The question addressed was at which thickness of a film with (11-20) faces the surface energy of ZrB2 (P6/mmm) attains 3.974 J/m², within 0.008 J/m². It was answered by LDA calculations performed with GPAW. For this search, computations are limited to the settings 4.7, 6.3, 7.8 and 9.4 Å.

At 9.4 Å, a value of 4.019 J/m² was obtained in the first run. A value above the target was obtained in the first run, which used a setting at one end of the range. The search is therefore continued on the one remaining side, with 7.8 Å. The result is 3.994 J/m².

The direction of the last step was correct, but a larger change was required. At 6.3 Å, 3.969 J/m² was obtained. The tolerance is met, and the search is concluded with three runs in total.